Search over share of Pd replaced by Pt for a target formation energy of Pd2TeSeS2 (P2_1)

This section records a search for the share of Pd replaced by Pt at which the formation energy of Pd2TeSeS2 (P2_1) equals -0.2989 eV/atom to within 0.0005 eV/atom. All runs used PBEsol in the unnamed plane-wave code. Calculations are possible at 0, 25, 50, 75 and 100 % only, and at no other setting.

The first run, at 50 %, gives -0.2941 eV/atom. That is too high, and one run does not show which way to go, so I made a second run at 0 %. It gives -0.2884 eV/atom. Taking the last two runs and joining them by a straight line gives about 92 % for the target. Running 100 %, the closest available, gives -0.2986 eV/atom. This is within the tolerance, so I ended the search here.